### Screening of crystals of space group P-3m1 for a target mean nearest-neighbour distance

Sought: a crystal, out of 10 crystals of space group P-3m1, whose mean nearest-neighbour distance is within 0.030 Å of 2.739 Å. Method: PBE. Program: Quantum ESPRESSO 7.5. One candidate per run. Known mean atomic mass of the candidates:

```
candidate   mean atomic mass (u)
Co3Ni2Pd                   66.77
Hf2As2S                   107.78
HgSn2Se3                  112.49
In3Pd2                    111.46
NaCu4O4                    37.91
YScIn2O6                   45.95
Cs2RbPb3I9                141.00
Cs4TaBiH12                 51.87
ZrHf2C3                    80.71
Ni2IrSi6                   53.12
```

Among crystals of space group P-3m1, a higher mean atomic mass mostly goes with a larger mean nearest-neighbour distance, according to earlier results. The choice of the next candidate follows this trend.

First, NaCu4O4 is calculated, giving 1.973 Å. Too low. Moving to a higher mean atomic mass, Hf2As2S (107.78 u) is calculated next and gives 2.641 Å. By a linear estimate, the target corresponds to a mean atomic mass of roughly 118.03 u. Of those left, HgSn2Se3, at 112.49 u, is the closest and yields 2.863 Å. The result is too high. In3Pd2, with a lower mean atomic mass of 111.46 u, follows and gives 2.789 Å. Search ended without a match. From the results obtained and the search rule, the wanted crystal should have a mean atomic mass between 107.78 u and 111.46 u. No untried candidate falls in this interval. Closest result: In3Pd2, with 2.789 Å.